The volume per atom of crystals of space group R32 and the search for a set value

The task: find, among 14 crystals of space group R32, one with a volume per atom of 13.30 Å³, to within 0.20 Å³. Each candidate is calculated separately with CHGNet 0.3.0 in the chgnet package.

The mean atomic mass is already known for each candidate. The table lists it.

```
candidate  mean atomic mass (u)
GaInO3                    46.51
MgAl2SnO6                 29.30
TaInO3                    68.75
LaRu2SbO6                 55.88
Ti2SnPbO6                 51.76
Ni3Se2                    66.80
LaAl2SbO6                 41.06
CdSnO3                    55.82
Cr3Mo3Si2                 62.50
VInO3                     42.75
LaRu2BiO6                 64.60
BaLaSn2O6                 60.97
Nb3Ga2W3                 121.21
NbInO3                    51.14
```

Among crystals of space group R32, earlier results link mean atomic mass and volume per atom: those with a higher mean atomic mass mostly have a larger volume per atom. This helps us pick. We calculate Ti2SnPbO6 first. It gives 12.36 Å³. The result is below the target. Next: a crystal with a higher mean atomic mass, namely Cr3Mo3Si2 (62.50 u). Result: 13.38 Å³. So the search ends with this crystal, close enough to 13.30 Å³.